Calculations with PBE, run in FLEUR, are used to find the biaxial strain in the (0001) plane that gives Al2O3 (R-3c) a band gap of 6.27 eV within 0.04 eV. The structures used were those relaxed previously with PBEsol, a separate method. Runs can be carried out at the following settings only: -3, -2, -1 and 0 %.

A first run is made at −1 %. It gives 6.34 eV. The value is too high, but a single run does not indicate the direction. A second run at −3 % gives 6.65 eV. The change moved away from the target. A run on the other side, at 0 %, gives 6.13 eV. No setting meets the tolerance. The target of 6.27 eV lies between the results for −1 % and 0 %, which are neighbouring settings, but neither result is close enough. The closer of the two is −1 %, with 6.34 eV. A straight line between the two results reaches the target at about −0.7 %.